### GaInS3 (C2/m): finding the biaxial strain in the (001) plane that gives a chosen minimum direct gap

For GaInS3 (C2/m), the minimum direct gap depends on the biaxial strain in the (001) plane. Runs with HSE06@PBE in GPAW are used to find where it equals 1.78 eV, within 0.01 eV. The calculations start from structures relaxed with another method, r2SCAN. Calculations can be run only at the settings -0.5, 0, +0.5 and +1 %.

A first calculation at 0 % gives 1.80 eV.
This is too high. One run does not show which way to go, so a second run follows at +0.5 %. It gives 1.74 eV.
Between the neighbouring settings 0 % and +0.5 %, the result passes the target of 1.78 eV. Neither setting comes within the tolerance. The closest value belongs to 0 % and is 1.80 eV. An estimate by straight-line interpolation gives about +0.17 % for the target.